Biaxial strain in the (001) plane required for a target volume per atom in Al2GaN3 (I-4m2)

The question considered is which biaxial strain in the (001) plane brings the volume per atom of Al2GaN3 (I-4m2) to 10.568 Å³, with a tolerance of 0.020 Å³. It is answered by PBEsol calculations in VASP. Calculations are available only at the following settings: -3, -2, -1 and 0 %.

The first run, at -3 %, gives 10.455 Å³. As stretching a crystal usually gives it more volume, and the value obtained so far was too low, the search continued with -1 %. The result was 10.672 Å³.

A straight line through the last two runs reaches the target at about -2.0 %. The nearest available setting is -2 %, which gives 10.567 Å³. The search therefore ends, having required three runs in total.